The question was which of 10 crystals that contain oxygen has a density of 5.7 g/cm³, to within 0.2 g/cm³. I calculated the density for one candidate at a time with PBE+D3(BJ) in VASP 6.6.1.

The mean atomic mass of every candidate is already known and is listed below.

| candidate | structure | mean atomic mass (u) |
|---|---|---|
| Ga2O3 | C2/m | 37.49 |
| SiO2 | P3_121 | 20.03 |
| PbTiO3 | cubic perovskite | 60.61 |
| Ta3Au2AsO13 | Cm | 64.19 |
| SnPb3O4 | Pmm2 | 100.54 |
| TiO2 | rutile | 26.62 |
| BiClO | P4/nmm | 86.81 |
| SnO2 | rutile | 50.24 |
| C3O | P4/mmm | 13.01 |
| PbO | Pmmn | 111.60 |

Earlier results for crystals that contain oxygen show that those with a higher mean atomic mass mostly have a higher density, and I used that to guide the choice.

The search began with Ta3Au2AsO13, giving 7.6 g/cm³.

Since the result is above the target, I picked Ga2O3, whose mean atomic mass is lower, at 37.49 u. It came out at 5.8 g/cm³.

This crystal fits the target, so no further candidates needed checking.